## Which of the crystals of space group P2_13 reaches a given minimum optical phonon frequency

This section searches 15 crystals of space group P2_13 for a minimum optical phonon frequency of 61.2 cm⁻¹ within 2.0 cm⁻¹. Each candidate is calculated in turn with PET-OMAD-S in UPET 0.3.1.

For each candidate, the bulk modulus is already known from earlier calculations:

```
candidate,bulk modulus (GPa)
PtBiSe,100.45
ReSi,244.37
FeSi,213.29
PdSbS,97.86
IrSbS,148.89
OsSi,198.78
AlPt,183.31
NiBiSe,94.61
Al2AsP,73.73
GaPd,142.51
NiAsS,119.32
PdBiSe,89.19
NiAsSe,111.90
PdAsSe,102.98
AlRu,193.47
```

For crystals of space group P2_13, earlier results link a higher bulk modulus to a mostly higher minimum optical phonon frequency, and the search relies on this link.

For the first candidate, PdSbS, the calculation yields 67.2 cm⁻¹. To bring the result down, we take a crystal with a lower bulk modulus, namely NiBiSe at 94.61 GPa. Its result is 62.1 cm⁻¹. We reach the target with NiBiSe, at 62.1 cm⁻¹, after two runs.